Which of 12 crystals of space group P-3m1 has a formation energy of -1.4261 eV/atom, within 0.1000 eV/atom? The formation energy is calculated with r2SCAN in VASP 6.6.1 for one candidate at a time. Earlier calculations provide the mean nearest-neighbour distance for all candidates. These values are collected below.

| candidate | mean nearest-neighbour distance (Å) |
|---|---|
| GaInCu2O4 | 1.908 |
| Ta4V6SiGe | 2.592 |
| GdInO3 | 2.244 |
| Ti4V2CN | 2.271 |
| NbMo2N3 | 2.187 |
| Sn3TeSe2 | 3.045 |
| Al2GaN3 | 2.044 |
| In4Cu7Au | 2.618 |
| Al3Co2 | 2.402 |
| Ca3SeO2 | 2.547 |
| Zr2SN2 | 2.275 |
| PdPtSe2 | 2.630 |

Among crystals of space group P-3m1, a larger mean nearest-neighbour distance mostly goes with a higher formation energy, according to earlier results. The search makes use of this.

The calculation for Al2GaN3, taken first, yields -1.0691 eV/atom.

This result is too high, so the next candidate has a smaller mean nearest-neighbour distance: GaInCu2O4, with 1.908 Å. It gives -1.3897 eV/atom.

The crystal therefore meets the requirement, and no further candidate is examined.